This section finds the pressure at which the lattice parameter c of Ge3SnS4 (Pmmm) comes to 7.6648 Å, within 0.0030 Å, using calculations with PBEsol in VASP. Calculations are available only at 0, 0.5, 1 and 1.5 GPa.

At 1 GPa, the first calculation gives 7.6837 Å. The value found up to this point is too high. Pressure usually shortens the lattice parameters, so the search moves to 1.5 GPa, where the result is 7.6665 Å. Since the value is now within the tolerance, no further runs are needed. The search took two runs in all.